# Finding the thickness of a film with (110) faces that gives FePd (P4/mmm) a chosen density of states near the Fermi level

The task: find the thickness of a film with (110) faces at which FePd (P4/mmm) has a density of states near the Fermi level of 0.962 states/eV per atom, to within 0.010 states/eV per atom. We compute with PBE in VASP 6.6.1. Runs are possible at 3.8, 7.7, 11.5 and 15.3 Å, and at no other setting.

A first run at 3.8 Å returns 1.059 states/eV per atom. We start at the end of the available settings, and the value comes out too high. The remaining settings all lie on one side, so we take 7.7 Å next and find 0.965 states/eV per atom. With this run the target 0.962 states/eV per atom is met within the tolerance. The search is complete after two runs.